**Dependence of the density of HfCoSi (half-Heusler) on biaxial strain in the (110) plane**

The aim was to find the biaxial strain in the (110) plane at which the density of HfCoSi (half-Heusler) reached 9.221 g/cm³, within 0.010 g/cm³. This was determined by calculations with PET-OMat-S in UPET 0.3.1. The calculations were restricted to -2.25, -1.5, -0.75 and 0 %, and no other settings were available.

Starting at 0 %, the calculation gave a value of 9.123 g/cm³. The current value was too low, and because stretching a crystal usually lowers its density, the search turned to the side this implied. At -1.5 % the result was 9.269 g/cm³. The last two results, joined by a straight line, pointed to roughly -1.01 %. Since -0.75 % was the nearest available setting, the run was made there, giving 9.195 g/cm³. The search ended without a setting inside the tolerance. Results at the adjacent settings -1.5 % and -0.75 % bracketed the target of 9.221 g/cm³, with -0.75 % the closer at 9.195 g/cm³. Interpolating linearly, the target would have been reached at roughly -1.01 %.

The runs were made in the order shown in the table below.

| strain (%) | density (g/cm³) |
|---|---|
| 0 | 9.123 |
| -1.5 | 9.269 |
| -0.75 | 9.195 |